The task: find the share of As replaced by Sb at which GaB5As6 (Cm) has a mean nearest-neighbour distance of 2.2373 Å, within 0.0100 Å. We calculate with r2SCAN in the unnamed code. We restrict the search to 0, 33.3, 50, 83.3 and 100 %, since these are the only settings at which a run is possible.

A first calculation at 33.3 % gives 2.1400 Å. The result is below the target. To find the direction, we run at 0 % as well, and obtain 2.0974 Å. The change goes the wrong way. On the other side, at 50 %, we find 2.1680 Å. A linear estimate from the last two runs points to about 99 %. We run at 100 %, the closest setting we have, and get 2.3004 Å. We fit a straight line to the last two runs and read off about 76 %. The run at 83.3 %, nearest to that, gives 2.2395 Å. That value lies close enough to the target, 2.2373 Å, and we stop after five runs.